Target: a volume per atom of 26.648 Å³ for Hg3SeS2 (Cm), with a tolerance of 0.300 Å³. We vary the share of Hg replaced by Zn and calculate each case with PET-OMAD-S in UPET 0.3.1. The available runs are at 0, 33.3, 50, 83.3 and 100 % only.

At 33.3 % the result is 24.111 Å³. That is too low. One run does not tell us which way to go, so we try 50 % next and get 23.083 Å³. We stepped the wrong way, so we turn around to 0 %. The result is 26.448 Å³. That is within the tolerance, so the search stops here.